The goal is an ionisation energy of 4.2 eV, within 0.2 eV, among 13 films that contain lanthanum. Each candidate is calculated in turn, using PBEsol in CP2K.

Below, each candidate is listed with its band gap from earlier calculations.

```
candidate,crystal structure,film,band gap (eV)
La2MgHfO6(11-20),–,"11 Å, O at the surface",3.85
LaCN2Cl(010),P2_1/m,4.0 Å,3.57
La2Zn2SbAsO2(100),–,"8 Å, As at the surface",0.75
La2MgHfSeO5(11-20),–,"11 Å, Se at the surface",2.70
KLaTi2O6(100),I-42m,10.9 Å,2.39
LaLuO3(11-20),P3m1,3.7 Å,2.93
LaYO3(11-20),P3m1,5.7 Å,2.62
KLaTiO4(100),P4/nmm,5.7 Å,2.34
LaTaO4(010),Cmc2_1,7.3 Å,3.51
LaAlO3(11-20),R-3c,5.4 Å,3.75
LaYS3(11-20),P3m1,6.7 Å,1.93
LaZnSbO(100),–,"8 Å, Sb at the surface",0.41
LaVO4(110),I4_1/amd,5.3 Å,3.31
```

Guiding the search is a trend seen earlier in films that contain lanthanum, whose members with a larger band gap mostly show a higher ionisation energy. A first run on La2Zn2SbAsO2(100) yields 2.8 eV. Since the result falls short, the next pick has a larger band gap: KLaTiO4(100) at 2.34 eV, yielding 4.2 eV. With this result, the crystal that was looked for is found after two runs.